Finding the share of Mg replaced by Be that gives MgGeP2 (I-42d) a target mean nearest-neighbour distance

Target: a mean nearest-neighbour distance of 2.2730 Å for MgGeP2 (I-42d), to within 0.0090 Å, by varying the share of Mg replaced by Be. Calculations were done with MACE-MPA-0 in MACE 0.3.16. Calculations can only be run at the following settings: 0, 25, 50, 75 and 100 %.

Starting at 75 %, we obtain 2.2337 Å. That is too low, and one run does not show which way to go, so we tried 25 % next, which gives 2.3371 Å. Linearly, the target should lie near 56 %. The closest setting available is 50 %, and it gives 2.2792 Å. Close enough to 2.2730 Å, so the search is complete.